Our question is this: which biaxial strain in the (0001) plane brings the mean nearest-neighbour distance of B6O (R-3m) to 1.5514 Å, to within 0.0020 Å? To find out, we run calculations with PET-OMAD-S in UPET 0.3.1. One practical point before we go on: calculations can be done only at -3, -2, -1 and 0 %.

For a start, we try 0 %, which gives 1.5738 Å. The current result is too high. We can use what we know, namely that stretching a crystal usually moves its atoms apart, to pick −1 % as the next setting. It gives 1.5630 Å. Following a straight line through the last two runs, the target should be at about −2.1 %. So we try −2 %, the nearest available setting, and get 1.5527 Å. This result is within the tolerance, and we are done after three runs.

The runs described so far are gathered in the table below, from first to last.

| strain (%) | mean nearest-neighbour distance (Å) |
|---|---|
| 0 | 1.5738 |
| −1 | 1.5630 |
| −2 | 1.5527 |